To find which of 9 crystals of three elements had a formation energy of -1.1771 eV/atom (tolerance 0.0500 eV/atom), I calculated the formation energy candidate by candidate using SIESTA 5.4.2 with LDA. For every candidate the mean atomic mass was already available, as listed below.

```
candidate  structure  mean atomic mass (u)
InCuSn            Cm                 99.03
TaSbC2          P3m1                 81.68
Cu3AgI4        P-43m                100.76
GaInN2            Cm                 53.14
TaNb7N8         Fmm2                 58.96
Cu2AuI3         P3m1                117.46
Mn2CoSb        F-43m                 72.64
CaCuS2        P4/mmm                 41.94
MgScAg2      Heusler                 71.25
```

Earlier results for crystals of three elements showed that those with a higher mean atomic mass mostly had a higher formation energy, so I used that to guide the choice.

The search began with Mn2CoSb, for which I got 0.1709 eV/atom. The result was above the target, so the next candidate needed a lower mean atomic mass. I chose CaCuS2 (41.94 u), which gave -1.1854 eV/atom. With this crystal inside the tolerance, the search was complete after two runs.